This report follows a search among 10 crystals of space group Pmma. The target is a formation energy of −1.76 eV/atom within 0.07 eV/atom, and we calculate each candidate with PBE in VASP.

For each candidate, the mean nearest-neighbour distance is already known from earlier calculations:

```
candidate  mean nearest-neighbour distance (Å)
NbVN2                                    2.137
Ni3PdSiGe                                2.392
TiCu                                     2.642
IrMo                                     2.729
IrW                                      2.739
SiSn                                     2.541
Li2BiSbO4                                2.144
ZrTiGe2                                  2.719
CrWO6                                    1.740
LaHfNO2                                  2.159
```

Among crystals of space group Pmma, a larger mean nearest-neighbour distance mostly goes with a higher formation energy, according to earlier results. The search uses this to pick candidates. First we calculate Li2BiSbO4 and obtain −1.45 eV/atom. The result is too high, so we move to a crystal with a smaller mean nearest-neighbour distance: NbVN2, with 2.137 Å. It gives −1.08 eV/atom. For NbVN2, the value moves the wrong way despite its mean nearest-neighbour distance. So mean nearest-neighbour distance is not the only factor, and the search continues. To bring the value down, we take CrWO6, a crystal with a smaller mean nearest-neighbour distance of 1.740 Å. The result is −1.77 eV/atom. With this result the crystal matches −1.76 eV/atom, and the search stops after three runs.